## Choosing the pressure at which TiMoSnC (Pmm2) attains a required lattice parameter a

At which pressure does the lattice parameter a of TiMoSnC (Pmm2) reach 3.000 Å, to within 0.003 Å? Calculations with PBEsol in VASP 6.6.1 are used to find out. The choice of settings is limited to 0, 1.5, 3 and 6 GPa, and no further values can be calculated.

We begin at 0 GPa, which gives 3.016 Å. The current value is too high. It is known that pressure usually shortens the lattice parameters, so the appropriate next step is 3 GPa, for which the value is 2.982 Å.

The last two points, joined by a straight line, reach the target at about 1.4 GPa. The closest available setting, 1.5 GPa, gives 2.999 Å. The result falls within the tolerance, so no further runs are needed. In all, three runs were made.